This page records a search for the biaxial strain in the (10-10) plane that brings the volume per atom of GaIn3N4 (P3m1) to 15.700 Å³ (tolerance 0.030 Å³), using PBE as implemented in Quantum ESPRESSO. Runs can be carried out at 0, +1.2, +2.4 and +3.6 % and at no other settings.

The search begins at 0 %, where the result is 15.033 Å³. So far the value is too low. It is known that stretching a crystal usually gives it more volume. The search therefore continues with +1.2 %, and the result is 15.247 Å³. A linear estimate from the last two results places the target near +3.7 %, so the next run is made at +3.6 %, yielding 15.696 Å³. This value meets the target within the tolerance, and the search is therefore complete.

For reference, the runs are summarised below in the order of their execution.

```
strain (%)  volume per atom (Å³)
0                         15.033
1.2                       15.247
3.6                       15.696
```